### A target Sommerfeld coefficient among crystals that contain molybdenum

Task: among 11 crystals that contain molybdenum, find one whose Sommerfeld coefficient is 2.5 mJ/(K²·mol of atoms), within 0.1 mJ/(K²·mol of atoms). The Sommerfeld coefficient comes from PBEsol+DMFT calculations in w2dynamics, done one at a time. Before these calculations, the structures had been relaxed with r2SCAN. The calculations assume a paramagnet at 600 K. Earlier calculations give the maximum instantaneous d-shell moment for each candidate, as listed below.

| candidate | max. instantaneous moment of a d shell (μB) |
|---|---|
| Ta2WMoC4 (Pmm2) | 1.713 |
| WMoSi2Ge2 (Cmmm) | 1.686 |
| WMoN2 (Pmm2) | 1.705 |
| MoN (WC type) | 1.700 |
| VMoN2 (P-6m2) | 1.702 |
| Ni3Mo (Pmmn) | 1.794 |
| Mo3Ge (P6_3/mmc) | 1.730 |
| Mo2SiGe3 (Amm2) | 1.700 |
| ZrMo2CN2 (Imm2) | 1.737 |
| Mo2SiGe (Cmmm) | 1.747 |
| Ba2WMoO6 (Fm-3m) | 2.255 |

The search relies on a trend seen in earlier results for crystals that contain molybdenum. Those with a larger maximum instantaneous d-shell moment mostly have a larger Sommerfeld coefficient.

The first calculation, for VMoN2, gives 1.5 mJ/(K²·mol of atoms). Too low. The search moves to a larger maximum instantaneous d-shell moment and takes Ni3Mo (1.794 μB). Its result is 2.5 mJ/(K²·mol of atoms). This is the crystal the search was aiming for.